Finding a crystal with a target minimum direct gap among crystals of three elements

Suppose we need a crystal with a minimum direct gap of 1.530 eV, within 0.100 eV, and we have 9 crystals of three elements to choose from. The minimum direct gap is calculated with PW91 in SIESTA, one candidate at a time. We can draw on earlier calculations here, since they give the formation energy of every candidate. The table that follows summarizes them.

```
candidate  structure  formation energy (eV/atom)
Au2PbO4       I4_1/a                       -0.55
LiTaO3          Cmcm                       -2.67
MgZnO2          R-3m                       -2.16
Cd4HgTe5         R3m                       -0.37
LuVO4         I4_1/a                       -3.05
Be4CdS5          R3m                       -0.94
ZrHfO4          Cmmm                       -3.55
K5LiF6         P-3m1                       -2.88
KTaO3           Cmcm                       -2.60
```

A helpful pattern comes from earlier results for crystals of three elements: when the formation energy is higher, the minimum direct gap is mostly smaller. We use this to decide where to look.

The first candidate is MgZnO2, and the calculation gives a minimum direct gap of 2.756 eV. To bring the value down toward the target, we pick a crystal with a higher formation energy, namely Au2PbO4 with -0.55 eV/atom. It yields 0.598 eV. From a linear estimate based on the last two results, the target lies at a formation energy of about -1.25 eV/atom. Among those left, Be4CdS5 is nearest (-0.94 eV/atom) and gives 1.863 eV. This is where the search finishes, and it finishes without finding the crystal we wanted. From what we have learned so far, and following the rule behind the search, its formation energy ought to fall between -0.94 eV/atom and -0.55 eV/atom. None of the remaining candidates has a formation energy in that interval, so no further runs are needed. For reference, the best result came from Be4CdS5, at 1.863 eV.